The share of Au replaced by Co needed for a given volume per atom of Au (fcc)

Calculations with PET-OMat-S in UPET are used to find at which share of Au replaced by Co the volume per atom of Au (fcc) equals 12.5 Å³, within 0.3 Å³. Calculations are available only at 0, 25, 50, 75 and 100 %.

A first run at 50 % yields 14.6 Å³. This is above the target. One run does not show which way to go, so a second run is made at 100 %. It gives 10.9 Å³. A linear estimate from the two latest runs gives about 78 %. Running at 75 %, the closest available setting, yields 12.7 Å³. The target is reached within the tolerance, and the search finishes here.

All the runs described above are collected in the following table, in the order they were carried out.

\begin{tabular}{lr}
\hline
share replaced (\%) & volume per atom (Å³) \\
\hline
50 & 14.6 \\
100 & 10.9 \\
75 & 12.7 \\
\hline
\end{tabular}